Searching over pressure for a target lattice parameter c in Si7Ge8Sn (P-4m2)

For Si7Ge8Sn (P-4m2), we look for the pressure that gives a lattice parameter c of 22.48 Å (within 0.02 Å). Calculations with PBEsol in GPAW will tell us. Our choice is limited to 0, 2, 4 and 6 GPa. Any other setting is outside what we can compute.

Our starting point is 6 GPa. There the value is 21.98 Å. So far the value is too low. Since pressure usually shortens the lattice parameters, the search moves to 4 GPa. That run gives 22.13 Å. A linear estimate gives about -0.7 GPa. We pick 0 GPa, the closest available setting. The run gives 22.47 Å. That meets the tolerance. No further runs are needed.